**KMg4As2P (P4/mmm): mean nearest-neighbour distance against pressure**

At what pressure does the mean nearest-neighbour distance of KMg4As2P (P4/mmm) equal 2.7065 Å to within 0.0030 Å? This is determined by PET-OMAD-S calculations in UPET. The set of permitted settings is restricted to 0, 1, 2, 3 and 4 GPa.

A first calculation at 2 GPa returns 2.7195 Å. The setting 4 GPa is chosen next, since the value so far is too high and pressure usually brings the atoms closer together. The calculation at 4 GPa gives 2.6925 Å. A straight line through the last two runs reaches the target at about 3.0 GPa. The nearest available setting is 3 GPa, which gives 2.7053 Å. The deviation from 2.7065 Å is within the tolerance. The search is complete after three runs.